Among 16 crystals of space group P4/mmm, the aim is a mean nearest-neighbour distance of 2.11 Å (tolerance 0.04 Å). Candidates are calculated one by one using PET-OMAD-S in UPET.

Each candidate's mean atomic mass, known in advance, is given in the table.

```
candidate  mean atomic mass (u)
KYSn2O6                   46.14
TiRu6Mo                   93.78
SrCdO2                    58.01
MgSnTeSe                  87.40
SrCuO2                    45.79
InAg6Pb                  121.16
Sr2SeO                    67.55
BaHfAl2O6                 46.58
TaNbRu2                  119.00
AlRh2W                   104.16
TiOF2                     25.47
CsIn4Se3                 103.64
ZnCdPt2                  141.99
YTi2S4I                   54.97
TaV                      115.95
Li4BN2Cl                  12.75
```

The choice of the next candidate follows a trend seen in earlier results for crystals of space group P4/mmm: a higher mean atomic mass mostly accompanies a larger mean nearest-neighbour distance. Starting with KYSn2O6, we obtain a mean nearest-neighbour distance of 2.17 Å. Since the value lies above the target, we choose TiOF2, a crystal with a lower mean atomic mass (25.47 u). It returns 1.89 Å. Linear estimation gives a mean atomic mass of about 41.71 u for the target. Among the candidates left, SrCuO2 lies nearest at 45.79 u, and its result is 2.10 Å. No further candidates need to be examined, since this crystal meets the tolerance.